Objective: one of 10 crystals that contain tellurium with a band gap of 2.0 eV, to within 0.1 eV. Method: HSE06+D3(BJ) in VASP 6.6.1, one candidate per run. Structural relaxation was performed with r2SCAN before the property calculations. The candidates and their known mean atomic mass:

| candidate | structure | mean atomic mass (u) |
|---|---|---|
| ZnCd3TeSe2S | Pm | 90.03 |
| ZnCd2Te3 | Pm | 112.17 |
| Hg2TeS | P-4m2 | 140.21 |
| CaTe4S | Cmcm | 97.09 |
| Zn2Cd2TeSe2S | Pmm2 | 84.15 |
| Hg3Te2Se | C222 | 155.99 |
| ZnHgTeSe | P3m1 | 118.14 |
| ZnHgTeS | P3m1 | 106.41 |
| Zn4TeSe2S | Pmm2 | 72.39 |
| Cd4TeSeS2 | P3m1 | 90.04 |

Previous results for crystals that contain tellurium establish a tendency for the band gap to be smaller where the mean atomic mass is higher. The search makes use of this.

Starting with Hg3Te2Se, the band gap is 0.0 eV. The result is too low. Next is a crystal with a lower mean atomic mass: Zn2Cd2TeSe2S, with 84.15 u. It gives 1.6 eV. The last value lies below the target. Moving to a lower mean atomic mass, Zn4TeSe2S (72.39 u) is calculated, and 2.0 eV is obtained. As this result lies within tolerance of the target value, this crystal is the one sought.